## Targeting a given surface energy within films with (11-20) faces

Which of 10 films with (11-20) faces has a surface energy of 0.44 J/m² within 0.04 J/m²? To answer this, the surface energy was calculated candidate by candidate using MACE-MPA-0+D3(BJ) in MACE. The mean nearest-neighbour distance of each candidate, taken from earlier calculations, is listed below.

| candidate | crystal structure | film | mean nearest-neighbour distance (Å) |
|---|---|---|---|
| AlAs(11-20) | wurtzite | 10.0 Å | 2.433 |
| ZnHgS2(11-20) | R3m | 7.9 Å | 2.364 |
| ZnSiN2(11-20) | P3m1 | 7.7 Å | 1.769 |
| CdHgSeS(11-20) | P3m1 | 4.3 Å | 2.534 |
| InCdSbS(11-20) | R3m | 8.8 Å | 2.598 |
| GaBP2(11-20) | R3m | 7.0 Å | 2.030 |
| Li2TaNbO6(11-20) | R-3 | 7.7 Å | 1.936 |
| GaP(11-20) | wurtzite | 7.8 Å | 2.330 |
| AlGaInAs3(11-20) | P3m1 | 8.3 Å | 2.477 |
| Al3Sb2As(11-20) | P3m1 | 8.5 Å | 2.542 |

Earlier results for films with (11-20) faces show that those with a larger mean nearest-neighbour distance mostly have a lower surface energy. This trend guided the choice of candidates.

First, Al3Sb2As(11-20) was calculated. The result is 0.72 J/m².

Since the value exceeds the target, InCdSbS(11-20) was taken next because of its larger mean nearest-neighbour distance of 2.598 Å. The result is 0.44 J/m².

This crystal is the one sought, and the search ends after two runs.